## Share of Co replaced by Pd needed for a given lattice parameter a of TiV3Co4Si4 (Pm)

This search looks for the share of Co replaced by Pd at which TiV3Co4Si4 (Pm) has a lattice parameter a of 5.952 Å, within 0.020 Å. Each run uses SevenNet-l3i5 in SevenNet. Runs are available only at 0, 25, 50, 75 and 100 %.

The first run, at 75 %, gives 6.239 Å. The value is above the target. The direction is not yet known. A second run at 50 % gives 6.074 Å. A straight line through the last two results meets the target near 32 %. The run at 25 % gives 6.022 Å. The result is closer but not yet there. A run further on, at 0 %, gives 5.963 Å. No further runs are needed. The tolerance is met.